Question: at which pressure does the density of TiC (rock salt) reach 5.070 g/cm³, within 0.007 g/cm³? Calculations with PBEsol in VASP are used to answer it. The settings at which a run can be performed are 0, 2.5, 5 and 7.5 GPa, and no intermediate values are available.

The first run, at 0 GPa, gives 5.021 g/cm³. So far the result is too low. It is known that pressure raises the density. The next setting is therefore 5 GPa, and it yields 5.113 g/cm³. By a linear estimate through the last two points, the target lies at about 2.7 GPa. The next run uses 2.5 GPa and yields 5.068 g/cm³. This meets the target of 5.070 g/cm³ within the tolerance, and the search is complete after three runs.